The density of GaSb (zinc blende) was to be brought to 4.216 g/cm³, within 0.060 g/cm³, by choosing the share of Ga replaced by Al. Each run used PBE+D3(BJ) in VASP 6.6.1. Runs were possible only at 0, 25, 50, 75 and 100 %.

The search started at 75 %, which gave 4.551 g/cm³. One run above the target left the direction open, so the next was made at 100 %. It gave 4.233 g/cm³. This was within the tolerance, and the search for 4.216 g/cm³ ended after two runs.